# The strain along [1-100] under uniaxial stress at which Ge3N4 (P6_3/m) reaches a desired minimum direct gap

At which strain along [1-100] under uniaxial stress does the minimum direct gap of Ge3N4 (P6_3/m) reach 2.08 eV, within 0.01 eV? Calculations with PBEsol in Quantum ESPRESSO answer this. Each candidate setting must come from this list: 0, +0.75, +1.5 and +2.25 %.

The first run, at +1.5 %, gives 2.03 eV.
That is too low, and one run does not show which way to go, so we try +2.25 %. It gives 1.97 eV.
Drawing a straight line through the two latest points puts the target near +0.87 %. At +0.75 %, the nearest setting we can use, the value is 2.08 eV.
That meets the target of 2.08 eV within the tolerance, so no further runs are needed.